# Searching films with (100) faces for a target band gap

Using PBEsol in the unnamed plane-wave code, we calculate the band gap of 12 films with (100) faces one at a time until one lies within 0.10 eV of 2.32 eV.

For each candidate the mean nearest-neighbour distance is already known from previous calculations, as shown below.

| candidate | crystal structure | film | mean nearest-neighbour distance (Å) |
|---|---|---|---|
| YScSb(100) | P4/nmm | 4.3 Å | 2.9862 |
| AlAgHg2S4(100) | I-42m | 8.6 Å | 2.3142 |
| Sc2GaN3(100) | Cmc2_1 | 16.1 Å | 2.0040 |
| RuWN(100) | P4/nmm | 5.6 Å | 2.0384 |
| GaAg2BS4(100) | I-4 | 11.0 Å | 2.1085 |
| AlIn2SbP2(100) | Imm2 | 8.4 Å | 2.4914 |
| Ni3Pd5Ir2Ge10(100) | – | 9 Å, Ir at the surface | 2.4164 |
| TiO2(100) | P2_1/c | 9.4 Å | 1.8674 |
| HfTiO4(100) | C2/m | 18.1 Å | 1.8954 |
| NbNiGe2(100) | P4/nmm | 11.0 Å | 2.4743 |
| WO3(100) | P4/ncc | 5.2 Å | 1.7602 |
| CuAg2Sn(100) | P2_1/m | 14.6 Å | 2.7187 |

The search is guided by earlier results for films with (100) faces: where the mean nearest-neighbour distance is larger, the band gap is mostly smaller.

First we calculate CuAg2Sn(100): the band gap is 0.00 eV. Since the value is below the target, the next choice is Sc2GaN3(100), whose mean nearest-neighbour distance is smaller at 2.0040 Å. The result is 1.05 eV. The result falls short of the target. We pick a crystal with a smaller mean nearest-neighbour distance, WO3(100) at 1.7602 Å, and obtain 2.72 eV. The last two results, joined by a straight line, point to a mean nearest-neighbour distance near 1.8186 Å. Running TiO2(100), whose mean nearest-neighbour distance of 1.8674 Å is the nearest among those left, gives 2.34 eV. This crystal meets the target of 2.32 eV, and the search stops here.